### Finding the biaxial strain in the (0001) plane at which Al2GaAs2P (P3m1) attains a chosen mean nearest-neighbour distance

Using GFN1-xTB in tblite 0.8.0, I searched for the biaxial strain in the (0001) plane at which the calculated mean nearest-neighbour distance of Al2GaAs2P (P3m1) equals 2.4126 Å to within 0.0009 Å. Calculations can be carried out only at the following settings: 0, +0.75, +1.5 and +2.25 %.

I began at 0 % and obtained 2.4017 Å. The value obtained so far was too low. Since stretching a crystal usually moves its atoms apart, I chose +1.5 % as the next setting, which gave 2.4100 Å. A straight line through the last two runs reaches the target at about +1.97 %. The nearest available setting is +2.25 %, which gave 2.4143 Å. For the adjacent settings +1.5 % and +2.25 %, the results enclose 2.4126 Å but remain outside the tolerance. I found the closest agreement for +2.25 %, with 2.4143 Å. Linear interpolation between +1.5 % and +2.25 % suggests that the target corresponds to about +1.95 %.

The runs discussed so far are summarised below, in the order in which I made them.

| strain (%) | mean nearest-neighbour distance (Å) |
|---|---|
| 0 | 2.4017 |
| 1.5 | 2.4100 |
| 2.25 | 2.4143 |